**Looking among crystals that contain chlorine for one with a given formation energy**

Out of 14 crystals that contain chlorine, which one has a formation energy of -2.17 eV/atom within 0.07 eV/atom? Candidates are calculated one at a time with PET-OMat-S+D3(BJ) in UPET to answer this.

From earlier calculations, the mean nearest-neighbour distance of each candidate is already known:

```
candidate    structure  mean nearest-neighbour distance (Å)
Ti3SnN4Cl4        Cmm2                                 2.14
Ti2Cd2P3Cl3       C2/m                                 2.48
Ti2BrN2Cl         Pmm2                                 2.18
Cs2Ca2Br5Cl     I4/mmm                                 3.02
ZnCdCl4           P2/m                                 2.51
ZnCdNCl           P3m1                                 2.12
InCuCl4           R-3m                                 2.24
CaMg2Cl6          C2/m                                 2.53
NaCl         rock salt                                 2.79
CaMgBr2Cl2          Cm                                 2.61
CsKSn2Cl6       P4/mmm                                 2.98
Rb2ScTlCl6       Fm-3m                                 2.81
Cu5AgCl6          P3m1                                 2.29
CuAsCl4           C2/m                                 2.48
```

Since earlier results for crystals that contain chlorine show that a larger mean nearest-neighbour distance mostly comes with a lower formation energy, that relation is used to decide which candidate to try.

First up is InCuCl4, with a result of -0.89 eV/atom.

Being too high, this calls for a candidate with a mean nearest-neighbour distance that is larger. NaCl, at 2.79 Å, gives -2.08 eV/atom.

From a straight line through the last two points, the target should lie at a mean nearest-neighbour distance of around 2.83 Å. Rb2ScTlCl6, at 2.81 Å, is the closest of those left and gives -2.11 eV/atom.

Since this meets the target value -2.17 eV/atom, the search is finished.